### Biaxial strain in its plane as a control parameter for the minimum direct gap of W3Se5S (single layer)

For W3Se5S (single layer), the biaxial strain in its plane required to bring the minimum direct gap to 1.606 eV, within 0.010 eV, was established by a series of PBEsol calculations with VASP. Only the settings 0, +0.5, +1 and +2 % could be sampled in the calculations.

A value of 1.732 eV resulted from the initial run at 0 %. The first run sat at the edge of the available settings and exceeded the target. The search therefore moved inward to +1 %, where the result was 1.605 eV. Agreement within the tolerance was thereby reached after two runs, and the search was ended.